### Finding the right shear strain between [0001] and [1-100] for a chosen band gap in Al2InP3 (P3m1)

At which shear strain between [0001] and [1-100] does the band gap of Al2InP3 (P3m1) reach 1.784 eV, to within 0.008 eV? Calculations with G0W0@LDA in ABINIT 10.8.3 can answer that. The atoms sit where a prior relaxation with PBE placed them. Not every setting is open to calculation. Runs can be carried out at 0, +1.2, +2.4 and +3.6 % only.

Starting at 0 %, the calculation gives 1.866 eV. With the first run at a limit of the range and its value too high, the remaining candidates all lie on one side. Trying +2.4 % next gives 1.802 eV. Going by a straight line through the last two runs, the target should be near +3.1 %. The nearest setting, +3.6 %, produces 1.760 eV. The two neighbouring settings +2.4 % and +3.6 % straddle the target of 1.784 eV, but neither result is close enough to count. The smaller miss belongs to +2.4 %, with 1.802 eV. Joining the two results with a straight line puts the target at about +2.9 %.